Using the unnamed code with r2SCAN, the formation energy is calculated for one of 13 crystals that contain niobium after another, until one comes within 0.100 eV/atom of −1.360 eV/atom. Here are the candidates together with their mean nearest-neighbour distance, as found in earlier calculations.

| candidate | mean nearest-neighbour distance (Å) |
|---|---|
| TiNbC2 (P4/mmm) | 2.198 |
| Zr2NbVO8 (I-4) | 1.954 |
| NbN (P-62m) | 2.085 |
| TaNbSi (P3m1) | 2.536 |
| Nb2MoCN2 (I4/mmm) | 2.139 |
| HfNb5N6 (P-6m2) | 2.212 |
| Lu3NbO7 (Pnma) | 2.066 |
| ZrNb3O8 (Cmmm) | 2.032 |
| TiNbAl2 (I-4m2) | 2.737 |
| Ba3SrNb2Al2O12 (I4mm) | 2.120 |
| Nb4C3N (Pm-3m) | 2.232 |
| ScNb3Al12 (P4mm) | 2.767 |
| Hf2TaNbC4 (P4/mmm) | 2.254 |

As a guide, earlier results show that crystals that contain niobium with a larger mean nearest-neighbour distance mostly have a higher formation energy.

A first calculation for TiNbAl2 yields a formation energy of −0.382 eV/atom. Too high. Moving to a smaller mean nearest-neighbour distance, the next choice is TaNbSi (2.536 Å), which yields −0.045 eV/atom. The result for TaNbSi moved away from the target, against the rule of thumb, so the mean nearest-neighbour distance is not all that counts. The search goes on. To bring the value down, a crystal with a smaller mean nearest-neighbour distance is needed. Hf2TaNbC4, with a mean nearest-neighbour distance of 2.254 Å, gives −0.941 eV/atom. A straight line through the last two results puts the target at a mean nearest-neighbour distance of about 2.122 Å. Of the candidates left, Ba3SrNb2Al2O12 comes nearest, at 2.120 Å, and gives −3.185 eV/atom. Drawing a straight line through the two latest results, the target should lie near a mean nearest-neighbour distance of 2.229 Å. The closest remaining candidate is Nb4C3N (2.232 Å), which yields −0.800 eV/atom. A linear estimate from the last two results points to a mean nearest-neighbour distance of about 2.206 Å. HfNb5N6, at 2.212 Å, is the nearest of those left, and its result is −1.388 eV/atom. This is the crystal that was being looked for, so the search ends here.